This search looks for the share of In replaced by Al that gives In2CO (P3m1) a lattice parameter c of 5.2262 Å ± 0.0600 Å. The runs are made with PBEsol in the unnamed plane-wave code. Results can be obtained at 0, 25, 50, 75 and 100 % only.

A first calculation at 100 % yields 4.0652 Å. At the extreme setting of the first run, the value is too low. This leaves settings on one side only. The search moves to 75 %. It gives 5.1042 Å.

The result is still short of the target, though it moved the right way. The next run, at 50 %, gives 5.4135 Å. The target 5.2262 Å is bracketed by two neighbouring settings, 50 % and 75 %. Both results lie outside the tolerance. So no setting is found. The closest is 75 %, which gives 5.1042 Å. Linear interpolation suggests about 65 %.